## Screening crystals that contain bismuth for a given value of volume per atom

This section searches 12 crystals that contain bismuth for one whose volume per atom is 29.0 Å³, within 0.5 Å³. Each candidate is calculated in turn with PBE+D3(BJ) in VASP 6.6.1. For every candidate, the mean atomic mass is known in advance. The values are as follows.

```
candidate	mean atomic mass (u)
Bi2S3 (Pnma)	103
BiSe2 (C2/m)	122
InBi2SbTe6 (R3m)	142
ScCuBi2Se5 (P3m1)	102
Bi5Sb3Se12 (Pm)	118
BiSbTeSe2 (R3m)	123
AgBiNF (P3m1)	87
Bi2Se2ICl (Pmn2_1)	123
TiHgBi2O6 (P4mm)	76
BiSbSe3 (C2/m)	114
BiSb3Se2S4 (Cm)	86
Bi2Sb2Te3Se3 (R3m)	128
```

The search is guided by earlier results for crystals that contain bismuth, in which those with a higher mean atomic mass mostly also have a larger volume per atom.

Starting with Bi5Sb3Se12, the calculation gives 27.0 Å³. The result lies below the target. The next candidate therefore has a higher mean atomic mass: Bi2Sb2Te3Se3, at 128 u, which gives 29.8 Å³. This is above the target, and BiSbTeSe2 is chosen next for its lower mean atomic mass of 123 u. It yields 28.9 Å³. The search ends here, as this crystal is the one that was looked for.